Our task is to find, among 12 crystals of two elements, a crystal with a maximum zone-centre phonon frequency without LO shift of 220.13 cm⁻¹, within 20.00 cm⁻¹. Each candidate is calculated in turn with PET-MAD-S 1.6, using UPET 0.3.1.

From earlier calculations we already know the mean nearest-neighbour distance of each candidate, as listed in the following table.

```
candidate	structure	mean nearest-neighbour distance (Å)
SrSn3	Cu3Au type	3.43
Ta3Pd2	I4/mmm	2.74
NbCu	P4/nmm	2.65
SiO2	P6_422	1.61
Sn5C3	Pmm2	2.28
YGa3	Cu3Au type	3.01
InPt3	Cu3Au type	2.84
V2W	cubic Laves	2.60
W2Mo	CdI2 type	2.74
MoC	rock salt	2.18
PdS2	Pa-3	2.20
Si7Sn	P3m1	2.39
```

Among crystals of two elements, a larger mean nearest-neighbour distance has mostly gone together with a lower maximum zone-centre phonon frequency without LO shift in earlier results. We use this trend to decide which candidate to try next. Beginning with V2W, we find a maximum zone-centre phonon frequency without LO shift of 396.58 cm⁻¹. This is too high, so a crystal with a larger mean nearest-neighbour distance is chosen next: InPt3, with a mean nearest-neighbour distance of 2.84 Å. It gives 178.05 cm⁻¹. As the last result is too low, we pick Ta3Pd2, whose mean nearest-neighbour distance of 2.74 Å is smaller, and find 177.12 cm⁻¹. Against the rule of thumb, the result for Ta3Pd2 moved away from the target, so the mean nearest-neighbour distance alone does not settle the matter. We proceed with the next step. Since the value is too low, the search turns to a smaller mean nearest-neighbour distance, choosing NbCu (2.65 Å). It gives 226.84 cm⁻¹. The result lies close enough to the target of 220.13 cm⁻¹, and this crystal is therefore the one sought.